We searched for the biaxial strain in the (111) plane that brings the strain normal to the plane of SiGe7 (P-43m) to 0.307 % within 0.060 %, using LDA in CP2K 2026.2. We can run at -1.6, -0.8, +0.8 and +1.6 % and at no other setting.

The first run, at -1.6 %, gives 0.593 %.

So far the result is too high, and a crystal that is stretched in a plane usually gets thinner across it. The search therefore moves to -0.8 %, with 0.291 %. That is within tolerance, so no further run is needed. The search took two runs.